Using GPAW with PBEsol, we locate the thickness of a film with (001) faces at which NbSi2 (I4/mmm) reaches a surface energy of 1.978 J/m² to within 0.007 J/m². The available settings are limited to 4.1, 8.2, 12.3 and 16.4 Å.

We start at 16.4 Å and obtain 1.952 J/m².
Since the first run starts from the edge of the range and gives too low a value, the search can only move one way. The run with 8.2 Å follows and gives 1.993 J/m².
The runs at 8.2 Å and 16.4 Å fall on either side of the target. We choose 12.3 Å, between them, and find 1.976 J/m².
This satisfies the tolerance, and the search concludes.